Search over pressure for a chosen volume per atom in KCoF3 (P4/mmm)

The volume per atom of KCoF3 (P4/mmm) is to be brought to 12.51 Å³, within 0.04 Å³, by adjusting the pressure. Each setting is calculated with r2SCAN using VASP 6.6.1. Calculations are available only at the following settings: 0, 1.5, 3, 4.5 and 6 GPa.

A first calculation at 0 GPa gives 13.12 Å³.

It is known that pressure lowers the volume per atom. With the current value too high, the next run therefore uses 3 GPa and returns 12.71 Å³.

A linear estimate based on the last two runs gives about 4.5 GPa. Taking the nearest available setting, 4.5 GPa, the result is 12.53 Å³.

This value is acceptable, being within the tolerance, and the search concludes with three runs in all.